Crystals of space group P-43m that contain phosphorus screened for band gap

Target: a band gap of 1.212 eV, within 0.070 eV. Candidates: 11 crystals of space group P-43m that contain phosphorus. Method: r2SCAN in GPAW 26.7.0, one candidate per run.

Values of mean nearest-neighbour distance for each candidate, from earlier calculations, are listed below.

| candidate | mean nearest-neighbour distance (Å) |
|---|---|
| Cu3Sb2P4 | 2.4895 |
| Al4AsP3 | 2.3885 |
| AlIn3P4 | 2.4513 |
| Hg3Sb2P4 | 2.6891 |
| In4As3P | 2.5978 |
| Mg3Zn3P4 | 2.4940 |
| In4SbP3 | 2.6054 |
| Mg3Sb2P4 | 2.6379 |
| In4AsP3 | 2.5693 |
| GaIn3P4 | 2.4587 |
| Ga3BP4 | 2.1705 |

Earlier results show that band gaps of crystals of space group P-43m that contain phosphorus mostly fall as their mean nearest-neighbour distances rise. The choice of candidates follows this. First run: Al4AsP3, with a band gap of 1.644 eV. Above target. Next is Cu3Sb2P4, with a larger mean nearest-neighbour distance (2.4895 Å). Result: 0.000 eV. The linear estimate is a mean nearest-neighbour distance of about 2.4150 Å. Among the candidates not yet calculated, AlIn3P4 is closest with 2.4513 Å. It gives 1.686 eV. A straight line through the last two results puts the target at a mean nearest-neighbour distance of about 2.4620 Å. Of the remaining candidates, GaIn3P4 comes nearest (2.4587 Å), and it gives 1.201 eV. The result matches the target, which identifies this crystal as the one sought and ends the search.